Using VASP with HSE06, we change the strain along [11-20] under uniaxial stress for CuCSN (P6_3mc) until its volume per atom lies within 0.02 Å³ of 17.56 Å³. Only -4.5, -3, -1.5 and 0 % are available as settings for the runs.

Starting point: 0 %, giving 17.91 Å³. The current result is too high. Because stretching a crystal usually gives it more volume, the step goes to −3 %. It gives 17.68 Å³. A linear estimate based on the last two runs gives about −4.6 %. The closest setting available is −4.5 %, with 17.56 Å³. The result is close enough to 17.56 Å³, and the search ends here.